An electronic permittivity of 5.773, within 0.070, is the target for a search among 10 crystals of four elements. The calculations use PBEsol in the unnamed code, one candidate after another. Each candidate's minimum direct gap, as found in earlier calculations, appears in the table below.

```
candidate          minimum direct gap (eV)
BaTiAl2O6 (R32)                      1.688
Zr2SiGeO8 (I-4m2)                    4.861
AlGaInP3 (Cm)                        1.586
Ba2TaBiO6 (R-3)                      2.488
Y2ScAg3O6 (C2/m)                     2.491
Ba2ZrTiO6 (Amm2)                     3.070
Zr2TiSiO8 (Cmm2)                     2.192
CaCdSi2O6 (C2/c)                     3.801
BaSrZr2O6 (Fm-3m)                    3.236
Hf2SiGeO8 (I-4m2)                    4.802
```

For crystals of four elements, earlier results link a larger minimum direct gap to a lower electronic permittivity in most cases. The choice of the next candidate follows this trend. Starting with CaCdSi2O6, the result is 3.292. The value is too low. With a smaller minimum direct gap of 2.192 eV, Zr2TiSiO8 is next and gives 5.496. A straight line through the two latest results gives about 1.990 eV for the minimum direct gap. The nearest candidate left, BaTiAl2O6 at 1.688 eV, gives 5.809. The result lies within the tolerance, so this crystal is the one sought. The search took three runs.